The target was a work function of 5.482 eV, within 0.050 eV, and the candidates were 14 sheets that contain niobium. I calculated them one at a time with PBE+D3(BJ) in VASP 6.6.1.

I started from the mean nearest-neighbour distance values that earlier calculations had produced for the candidates:

```
candidate                  form  mean nearest-neighbour distance (Å)
NbVS4              single layer                                2.393
NbWMoS6                2 layers                                2.411
Nb2WMoS8               2 layers                                2.418
Nb2CS2                 2 layers                                2.327
NbWS4                  2 layers                                2.419
Nb2SnS6            single layer                                2.506
NbWSe2S2               2 layers                                2.463
ScNbSe4            single layer                                2.603
NbCrS4             single layer                                2.344
NbSe2      parallel, Se over Se                                2.596
NbIN               single layer                                2.351
NbSbSe4                3 layers                                2.608
TaNbS2O2           single layer                                2.187
ZrHfNbTe6          single layer                                2.842
```

In earlier results for sheets that contain niobium, the work function was mostly smaller when the mean nearest-neighbour distance was larger, which I used to pick the next candidate.

First I calculated NbWS4. Its work function was 5.894 eV. The result was above the target, so the next candidate needed a larger mean nearest-neighbour distance. I chose Nb2SnS6 (2.506 Å), which gave 5.510 eV. Since that was close enough to 5.482 eV, this crystal was the one sought.